At which strain along [11-20] under uniaxial stress does the Fermi velocity of Ti (hcp) come to 2.74 ×10⁵ m/s, within 0.01 ×10⁵ m/s? This was determined from PBE calculations in SIESTA 5.4.2. Prior to these calculations, all structures were relaxed with PBEsol. Only the settings 0, +1.5, +3 and +4.5 % are accessible in the present set of runs.

A first calculation at 0 % results in 2.82 ×10⁵ m/s. +1.5 % was tried next, because the first run, made at the end of the range of settings, gave a value that was too high and left candidates on one side only. It gave 2.80 ×10⁵ m/s.

Moving further in the same direction, to +3 %, yields 2.74 ×10⁵ m/s. No further settings were tried, as this value falls within the tolerance. The search thus required three runs.